# Matching a target ionisation energy within a set of films that contain phosphorus

Sought: which of 10 films that contain phosphorus has an ionisation energy of 5.099 eV, within 0.030 eV. The ionisation energy is calculated with PBEsol in VASP, one candidate at a time. Known mean nearest-neighbour distance of the candidates, from previous calculations:

```
candidate         crystal structure                   film  mean nearest-neighbour distance (Å)
Al4SbAs2P(010)                   Cm                  4.1 Å                                2.390
AlGa2As2P(010)                 Imm2                  7.9 Å                                2.390
Al2AsP(11-20)                   R3m                  5.9 Å                                2.369
GaIn4As4P(11-20)                R3m                  4.2 Å                                2.504
YInP2(110)                        –  8 Å, Y at the surface                                2.613
GaAlP2(11-20)                  P3m1                 11.5 Å                                2.332
ZnGeAsP(11-20)                  R3m                  7.8 Å                                2.312
In3SbAsP(11-20)                P3m1                  6.5 Å                                2.618
In3AsP2(11-20)                 P3m1                  6.3 Å                                2.547
AlIn2P3(010)                     Cc                  3.5 Å                                2.393
```

Earlier results for films that contain phosphorus show that those with a larger mean nearest-neighbour distance mostly have a lower ionisation energy. This was used to guide the choice.

A first calculation, for AlGa2As2P(010), gives 5.188 eV. To bring the result down, AlIn2P3(010) is calculated next, with a larger mean nearest-neighbour distance of 2.393 Å. It gives 5.530 eV. Against the rule of thumb, AlIn2P3(010) moved the result away from the target. Clearly the mean nearest-neighbour distance is not the only factor, and the search goes on. To bring the result down, GaIn4As4P(11-20) is calculated next, with a larger mean nearest-neighbour distance of 2.504 Å. It gives 5.207 eV. A linear estimate from the last two results places the target near a mean nearest-neighbour distance of 2.541 Å. The closest remaining candidate, In3AsP2(11-20) at 2.547 Å, gives 5.111 eV. The crystal sought has been found.